We seek a crystal with a mean nearest-neighbour distance of 2.4878 Å, within 0.0300 Å, among 12 crystals of space group Cm. Each candidate is calculated in turn with PBEsol, using GPAW. The candidates and their known mean atomic masses are listed below.

```
candidate    mean atomic mass (u)
Si13Ge                       31.3
Ga5InSb3As3                  87.8
Co2WSiO7                     40.2
W2SiGe3                     102.3
AlGa2SbAs2                   73.0
Ga4In2As3P3                  68.9
LaScTi2O6                    37.6
Li2GeSe3                     53.9
Al2B3As5                     46.1
Cu2GeS3                      49.3
Co2WGeO7                     44.2
Co2WSnO7                     48.4
```

The choice among candidates rests on a trend seen earlier for crystals of space group Cm. There, a larger mean nearest-neighbour distance mostly accompanies a higher mean atomic mass. First, LaScTi2O6 is examined. Its mean nearest-neighbour distance is 2.0122 Å. The target lies above this value. The next crystal should have a higher mean atomic mass, and AlGa2SbAs2, at 73.0 u, is chosen. Its result is 2.4902 Å. This crystal is therefore the one sought, and the search ends.